**Locating the strain along [010] under uniaxial stress at which WMo3Se2S6 (Pm) attains a target uniaxial stress**

Objective: the strain along [010] under uniaxial stress at which WMo3Se2S6 (Pm) has a uniaxial stress of −2.31 GPa, to within 0.20 GPa. Method: r2SCAN+D3(BJ) as implemented in VASP. Calculations are available only at the following settings: -1, -0.5, +0.5 and +1 %.

The first run, at −0.5 %, gives −1.08 GPa. The current value is too high. Since more stretching needs more tensile stress, the next run uses −1 % and gives −2.20 GPa. This agrees with the target within the tolerance. The search ends after two runs.